We look among 12 crystals that contain aluminium for a minimum direct gap of 2.056 eV, within 0.100 eV. The minimum direct gap is computed for a single candidate at a time, using r2SCAN+rVV10 in VASP 6.6.1. Before these calculations, the structures had been relaxed with PBEsol.

The mean atomic mass of every candidate is already known. The table lists it.

| candidate | structure | mean atomic mass (u) |
|---|---|---|
| NbAlO4 | C2/m | 30.65 |
| LuScAl2O6 | P4/mmm | 36.99 |
| AlInP2 | P3m1 | 50.94 |
| Al3Ga2AsP4 | R3m | 41.92 |
| AlGa5Sb6 | P3m1 | 92.18 |
| Al3InO6 | Cm | 29.18 |
| Y2Sc2AlN5 | Cm | 36.47 |
| AlIn3P4 | R3m | 61.92 |
| YAlO3 | R32 | 32.78 |
| Al2GaIn3As3P3 | Cm | 65.49 |
| AlBPN | P3m1 | 20.69 |
| GaAlAs2 | R3m | 61.64 |

For crystals that contain aluminium, earlier results point one way. When the mean atomic mass is higher, the minimum direct gap is mostly smaller. That helps decide which candidate to try.

First up is AlGa5Sb6, with a minimum direct gap of 0.446 eV.

To bring the value up, we need a lower mean atomic mass. Al2GaIn3As3P3 has 65.49 u and gives 1.497 eV.

A straight line through the last two results puts the target at a mean atomic mass of about 51.29 u. Of the crystals left, AlInP2 comes closest, at 50.94 u. It gives 2.077 eV.

That matches the target of 2.056 eV. The search ends here, after three runs.